We have 12 crystals that contain calcium. We look for one with a bulk modulus of 62.6 GPa, within 4.0 GPa. Each candidate is calculated separately with PBE, using VASP 6.6.1.

Start with what is known. Earlier calculations give the following mean nearest-neighbour distances for the candidates.

```
candidate            structure  mean nearest-neighbour distance (Å)
CaMgAsI                   Pmm2                               2.7573
Ca3PbO                   Pm-3m                               2.6406
CaNi2              cubic Laves                               2.6927
Ca3PI3                   Pm-3m                               3.1022
Ca2Cd2SbAsI2              Fmm2                               2.8040
Ca3ZnO4                  Pm-3m                               2.3664
CsRbCaZnBr6              F-43m                               2.9307
Ca4S3O                   Pm-3m                               2.7738
Ca3AsN                   Pm-3m                               2.5827
CaLi2Ag3                 P-3m1                               2.7662
CaZn3O4                   Amm2                               2.0244
CaTiO3        cubic perovskite                               2.1038
```

To choose, we look at earlier results for crystals that contain calcium. There, a lower bulk modulus mostly goes with a larger mean nearest-neighbour distance.

The search begins with CsRbCaZnBr6, which gives 23.5 GPa. This is too low. So we pick a crystal with a smaller mean nearest-neighbour distance: Ca3PbO, with 2.6406 Å. It gives 52.5 GPa. A linear estimate from the last two results gives a mean nearest-neighbour distance of about 2.5396 Å. Among the crystals left, Ca3AsN is nearest, at 2.5827 Å. There we get 60.7 GPa. Done. Ca3AsN gives 60.7 GPa, which meets the target of 62.6 GPa.